The question was at which biaxial strain in the (100) plane the mean nearest-neighbour distance of BaSrO4 (Cmmm) reached 1.859 Å, within 0.001 Å. It was answered with PBEsol calculations in VASP. Runs were available for -1, -0.5, 0, +0.5 and +1 %, and only for these.

The first run, at +0.5 %, gave 1.863 Å.

The value so far was too high. Because stretching a crystal usually moves its atoms apart, the next run used −0.5 %, which gave 1.850 Å.

From the last two runs, a linear estimate placed the target near +0.19 %. Since 0 % was the closest available setting, it was used, giving 1.856 Å.

Neither 0 % nor +0.5 % gave a result within the tolerance, although the target of 1.859 Å lay between their results and no available setting lay between them. The closest result was 1.856 Å, for 0 %. A straight line between the two results reached the target at about +0.21 %.